The question is at which share of Ti replaced by Hf the mean nearest-neighbour distance of TiC (rock salt) reaches 2.2002 Å, within 0.0100 Å. I answered it with PBEsol calculations in Quantum ESPRESSO. My runs are limited to 0, 33.3, 66.7 and 100 %, with nothing in between.

My first run was at 66.7 %, which gives 2.2352 Å.

This is above the target, but one run isn't enough to know where to go, so the second run was at 33.3 %, giving 2.1733 Å. Between the neighbouring settings 33.3 % and 66.7 %, the result crosses 2.2002 Å, yet both miss the tolerance. The best I have is 33.3 %, at 2.1733 Å. If you draw a straight line between the two, it reaches 2.2002 Å at about 48 %.